Among 13 crystals of two elements, we search for one with a mean nearest-neighbour distance of 3.0111 Å within 0.0300 Å, calculating each candidate separately with PET-OMat-S in UPET.

For every candidate, the mean atomic mass is known beforehand, as shown below.

| candidate | mean atomic mass (u) |
|---|---|
| AlPt (CsCl type) | 111.0 |
| Sn3N4 (I-43d) | 58.9 |
| LaSi2 (P6/mmm) | 65.0 |
| RuB2 (Fddd) | 40.9 |
| Nb2O5 (Pbam) | 38.0 |
| NiAs2 (Pa-3) | 69.5 |
| GeS2 (P6_222) | 45.6 |
| PbS (NiAs type) | 119.6 |
| LiAg2 (P-3m1) | 74.2 |
| RuSi (zinc blende) | 64.6 |
| Al7In (P4/mmm) | 38.0 |
| Si5Sn3 (Cmm2) | 62.1 |
| PtPb (NiAs type) | 201.1 |

Among crystals of two elements, a higher mean atomic mass has mostly come with a larger mean nearest-neighbour distance in earlier results. The search used this to decide which candidate to try.

Starting with Si5Sn3, the calculated mean nearest-neighbour distance is 2.4937 Å. The value lies below the target. The next candidate, PbS, has a higher mean atomic mass of 119.6 u and gives 3.0200 Å. This crystal meets the target within the tolerance, which ended the search after two runs.